Searching crystals of two elements for a chosen density

The search covers 9 crystals of two elements. Its aim is a density of 5.38 g/cm³, within 0.10 g/cm³. Each step is one calculation with BLYP+D3 in VASP.

The mean atomic mass of each candidate is already known. The table lists it.

| candidate | mean atomic mass (u) |
|---|---|
| MgSi (P4/mmm) | 26 |
| YSb (rock salt) | 105 |
| CdTe (zinc blende) | 120 |
| GaP (wurtzite) | 50 |
| InTe (rock salt) | 121 |
| ZrO2 (P4_2/nmc) | 41 |
| ScF3 (ReO3 type) | 25 |
| BaO2 (I4/mmm) | 56 |
| Mg3Sb2 (P-3m1) | 63 |

For crystals of two elements, the mean atomic mass and the density tend to rise together. A higher mean atomic mass usually means a higher density. The search uses this pattern. Candidate one is ScF3. The calculated value is 2.51 g/cm³. The value is too low. The search moves to a higher mean atomic mass. For YSb, with 105 u, the result is 5.73 g/cm³. The target is lower. Hence BaO2 is tried, whose mean atomic mass is lower at 56 u. Its value is 5.35 g/cm³. This is the crystal sought. The search stops after three runs.